The question is which of 13 crystals of 5 elements has a Debye temperature of 302 K. A tolerance of 10 K is allowed. Each candidate is calculated one at a time with PET-OMat-S in UPET. Each candidate's volume per atom was calculated before. The values are listed here.

```
candidate     structure  volume per atom (Å³)
HfTiNbMoO8           P2                13.468
Al2Ga3InAs5P         Cm                24.120
MgZn2CdSe2S2         P2                24.070
Al4NiCuRhRu          Pm                13.129
CdCuAgSiSe4         I-4                24.664
CdHg3TeSeS2        Amm2                30.169
ZrHf2TiVN5         Imm2                10.908
TiNbAl3RhRu4       Amm2                14.389
ScAlGa2In2N6         Cm                13.397
Al2InB3Sb5As         P1                23.921
NbCr2Al2MoC2       P3m1                12.717
AlGa2InSb3As         Cm                29.869
InTlCu2Se2S2         C2                24.099
```

We limit the rule to crystals of 5 elements. For these, earlier results show that a larger volume per atom mostly means a lower Debye temperature. The next candidate is chosen accordingly.

The first calculation is for ZrHf2TiVN5. It yields 486 K. The value is too high. We choose Al2InB3Sb5As, whose volume per atom is larger, at 23.921 Å³. It returns 304 K. The result meets 302 K. So this crystal is the answer.